### Finding the strain along [010] under uniaxial stress at which ZrTiH2 (Pmmm) reaches a target volume per atom

At which strain along [010] under uniaxial stress the volume per atom of ZrTiH2 (Pmmm) comes to 11.28 Å³, within 0.01 Å³, is settled here by calculations with AM05 in SIESTA 5.4.2. Only the settings 0, +1, +2 and +3 % were available for the runs.

A first run is made at 0 % and gives 11.23 Å³. It is known that stretching a crystal usually gives it more volume. With the present value too low, the next run therefore uses +1 %, which yields 11.28 Å³. With this value inside the tolerance, the search is complete after two runs.